PET-OMat-S calculations in UPET 0.3.1 are used to find at which biaxial strain in the (100) plane the strain normal to the plane of K2Hg3Ge2S8 (C2) equals 0.946 %, within 0.100 %. The accessible settings are limited to -1, -0.5, +0.5 and +1 %, and no intermediate values can be run.

At +1 %, the first run gives -1.128 %. So far the result is too low, and a crystal that is stretched in a plane usually gets thinner across it. This points to +0.5 % as the next setting, which yields -0.616 %. The last two runs, joined by a straight line, put the target near -1.03 %. -1 % is the closest available setting and gives 0.912 %. The search is complete, since this value is within the tolerance.

In order of execution, the runs discussed so far are summarized below.

| strain (%) | normal strain (%) |
|---|---|
| 1 | -1.128 |
| 0.5 | -0.616 |
| -1 | 0.912 |